The minimum direct gap as a criterion for choosing among crystals of four elements

We seek, among 13 crystals of four elements, a crystal whose minimum direct gap is 3.2 eV, to within 0.1 eV. Candidates are calculated one after another with PBEsol+U in VASP 6.6.1. The calculations start from structures relaxed with another method, PBEsol. The following table gives the known mean atomic mass of each candidate.

| candidate | structure | mean atomic mass (u) |
|---|---|---|
| Sr2ZrTiO6 | I4/m | 41.03 |
| Sr2ZrTiO6 | P4/mmm | 41.03 |
| ZrTiPb2O6 | Amm2 | 64.95 |
| ZnCdC2O6 | R-3 | 29.78 |
| MgCdC2O6 | R-3 | 25.67 |
| LuAl2GaO6 | Cm | 39.47 |
| K2LiVS4 | Fddd | 33.04 |
| MgCd3SeS3 | R3m | 67.09 |
| Zr2HfTiS8 | P-42m | 55.44 |
| Sr2NbAlO6 | P4/mmm | 39.11 |
| Ba2ScNbO6 | P4/mmm | 50.85 |
| Zn2Sn2AsP3 | C2 | 67.00 |
| BaMg2Hg3O6 | C2/m | 73.64 |

Among crystals of four elements, a higher mean atomic mass has in earlier results mostly gone together with a smaller minimum direct gap. The search draws on this tendency. A first calculation for MgCdC2O6 gives a minimum direct gap of 4.6 eV. This is too high, so a crystal with a higher mean atomic mass comes next. It is Sr2ZrTiO6 (I4/m), with a mean atomic mass of 41.03 u, and it gives 3.1 eV. This value is close enough to the target of 3.2 eV. The search among the crystals ends here.